# Adjusting the volume per atom of ZrO2 (Pca2_1) by strain along [001] under uniaxial stress

We want to find the strain along [001] under uniaxial stress at which the volume per atom of ZrO2 (Pca2_1) comes to 11.31 Å³, to within 0.01 Å³, and use PBEsol calculations in VASP 6.6.1 for this purpose. The calculations can only be run at the following settings: -1.2, 0, +1.2 and +2.4 %.

A first calculation at 0 % yields 11.24 Å³. As stretching a crystal usually gives it more volume, and the present value is too low, the search moves towards +2.4 %. With this setting we obtain 11.38 Å³. The linear estimate from the last two runs is about +1.2 %. The nearest available setting is +1.2 %, and there the value is 11.31 Å³. This agrees with the target within the tolerance, which concludes the search.